Task: find the biaxial strain in the (001) plane at which Y2Ru2O7 (Fd-3m) has a volume per atom of 12.123 Å³, within 0.020 Å³. The runs use MACE-MPA-0 in MACE. We can run the calculation at -3, -2, -1 and 0 % only.

At 0 %, the first run gives 12.270 Å³. The value so far is too high. We know that stretching a crystal usually gives it more volume. So the next setting is -2 %. It gives 11.990 Å³.

A straight line through the last two runs reaches the target at about -1.1 %. The nearest available setting is -1 %. It gives 12.129 Å³. This is within the tolerance of the target value. We stop here after three runs.